**Solving for strain along [1-100] under uniaxial stress: the volume per atom of In6Sb2P3N (P3m1)**

We look for the strain along [1-100] under uniaxial stress that brings the volume per atom of In6Sb2P3N (P3m1) to 27.584 Å³ within 0.010 Å³, using PBE in VASP. The set of possible settings consists of -2.4, -1.6, -0.8 and 0 % and nothing in between.

The first run, at 0 %, gives 27.667 Å³.

We know that stretching a crystal usually gives it more volume. With the current value too high, this points to -1.6 %, which yields 27.498 Å³.

A linear estimate puts the target at about -0.79 %. The closest available setting is -0.8 %, which yields 27.583 Å³.

With this run the target 27.584 Å³ is met within the tolerance. The search is complete after three runs.